**Finding the pressure that gives ZnHgSeS (R3m) the density we want**

Which pressure gives ZnHgSeS (R3m) a density of 6.582 g/cm³, to within 0.020 g/cm³? We find out by calculating with PBEsol in VASP. Here the calculations cover 0, 1, 2 and 4 GPa and no other settings.

Our first try is at 4 GPa, and it comes out at 6.977 g/cm³. Right now we are too high. Here the physics helps: pressure raises the density. That points us to 2 GPa, which gives 6.784 g/cm³. Fitting a straight line to the last two results, we land at roughly -0.1 GPa. The closest setting is 0 GPa, and there we get 6.572 g/cm³. Close enough: the result sits within the tolerance, so the search ends here.

The table below lists every run from above, in the order we ran them.

```
pressure (GPa)  density (g/cm³)
4                         6.977
2                         6.784
0                         6.572
```